I want to find the biaxial strain in the (100) plane at which the mean nearest-neighbour distance of TaNb5P6 (Amm2) reaches 2.5351 Å, within 0.0009 Å, using PET-MAD-S 1.6 calculations in UPET 0.3.1. Runs are possible at -3, -2, -1 and 0 % and at no other setting.

I started at -2 % and got 2.5285 Å.
The current value is too low, and stretching a crystal usually moves its atoms apart. That points me to -1 %, which came out at 2.5347 Å.
That matches 2.5351 Å within tolerance. Done.